We're looking through 14 films with (110) faces for an electron affinity of 3.2 eV, with a tolerance of 0.1 eV. The electron affinity of each candidate is calculated with LAK in VASP 6.6.1 as we go. These calculations start from structures relaxed earlier with another method, namely PBEsol.

So we start from what earlier calculations give for the band gap of each candidate:

```
candidate	crystal structure	film	band gap (eV)
NbN(110)	I4_1md	7.1 Å	0.17
In2SbAs(110)	–	9 Å, Sb at the surface	0.99
AlSb(110)	zinc blende	15.2 Å	0.91
AlN(110)	rock salt	21.5 Å	1.70
Pb2SeS(110)	P4/mmm	12.0 Å	1.55
YSc4N5(110)	I4/m	10.2 Å	1.05
Pb3Te2Se(110)	I4/mmm	12.7 Å	1.36
Li3ICl2(110)	I4/mmm	13.7 Å	5.41
LiH(110)	rock salt	14.1 Å	3.82
NaCl(110)	rock salt	7.9 Å	5.13
SnSe(110)	–	8 Å, Se at the surface	0.98
Hg2SeS(110)	–	9 Å, S at the surface	0.89
SiSn(110)	zinc blende	6.4 Å, H-capped	1.98
BeTe(110)	zinc blende	6.0 Å	1.68
```

Here is what guides the choice: among films with (110) faces, a larger band gap mostly goes with a smaller electron affinity, going by earlier results.

We start with NaCl(110), whose electron affinity comes out as 1.6 eV. This undershoots. The search turns to SiSn(110), whose band gap is smaller at 1.98 eV. The result is 2.9 eV. Taking a straight line through the last two results, the target lands at a band gap near 1.25 eV, so we try Pb3Te2Se(110), at 1.36 eV, and get 3.2 eV. So the search is over, since this crystal is the one being looked for.